## Finding the share of Se replaced by S that gives Al2TeSe (single layer) a chosen lattice parameter a

The question is this. At which share of Se replaced by S does the lattice parameter a of Al2TeSe (single layer) reach 3.812 Å, within 0.004 Å? We answer it with calculations using PBEsol in GPAW. The available settings are limited to 0, 25, 50, 75 and 100 %. Other settings cannot be computed.

The first run, at 100 %, gives 3.800 Å.

The opening run, at one extreme of the settings, fell short of the target. Because of this, only settings on one side are left. We try 75 % next and obtain 3.822 Å. The settings 75 % and 100 % are neighbours, and the target of 3.812 Å lies between their results. Neither result is within the tolerance, though. The closest is 75 %, with 3.822 Å. A straight line between the two results reaches the target at about 86 %.